To identify a crystal with an ionisation energy of 3.7 eV (tolerance 0.1 eV) among 10 films with (110) faces, LAK calculations were run in VASP for one candidate at a time. Prior to these calculations, the structures were relaxed with PBEsol.

Values of the band gap from earlier calculations are given for all candidates in the table that follows.

| candidate | crystal structure | film | band gap (eV) |
|---|---|---|---|
| TiO2(110) | I4_1/amd | 6.7 Å | 2.735 |
| InAs(110) | – | 9 Å, As at the surface | 1.354 |
| ZrSiO4(110) | I4_1/amd | 9.4 Å | 4.821 |
| SiC(110) | zinc blende | 20.0 Å, H-capped | 2.362 |
| YSc4N5(110) | I4/m | 15.3 Å | 0.813 |
| TiC(110) | zinc blende | 11.6 Å | 0.427 |
| KH(110) | rock salt | 7.9 Å | 2.998 |
| LiI(110) | rock salt | 10.5 Å | 4.094 |
| Pb3SeS2(110) | I4/mmm | 9.0 Å | 1.292 |
| Hg2SeS(110) | – | 9 Å, S at the surface | 0.889 |

For films with (110) faces, previous results indicated that a larger band gap was mostly accompanied by a higher ionisation energy. This trend was used to choose the next candidate. The search began with Pb3SeS2(110), which gave 4.5 eV. The next candidate, TiC(110), was chosen for its smaller band gap of 0.427 eV, because the previous value was too high. It gave 3.7 eV. This crystal met the requirement, and the search ended after two runs.